**Tuning the c-axis product of resistivity and mean free path of TiB2 (P6/mmm) through the pressure**

Which pressure brings the c-axis product of resistivity and mean free path of TiB2 (P6/mmm) to 28.892 ×10⁻¹⁶ Ω m², give or take 0.020 ×10⁻¹⁶ Ω m²? Runs with PBE in VASP 6.6.1 settle it. The available runs cover 0, 1.5, 3 and 4.5 GPa and nothing in between.

Starting from 4.5 GPa, the calculation gives 28.487 ×10⁻¹⁶ Ω m². The search began at one boundary of the settings, where the value proved too low. Moving to the only side left, it tries 1.5 GPa and finds 28.817 ×10⁻¹⁶ Ω m². The value moved toward the target without reaching it. Going further on, to 0 GPa, gives 28.895 ×10⁻¹⁶ Ω m². The run at 0 GPa gives 28.895 ×10⁻¹⁶ Ω m², close enough to 28.892 ×10⁻¹⁶ Ω m², and the search ends after three runs. To hit 28.892 ×10⁻¹⁶ Ω m² exactly, interpolation between the runs suggests a setting of about 0.06 GPa.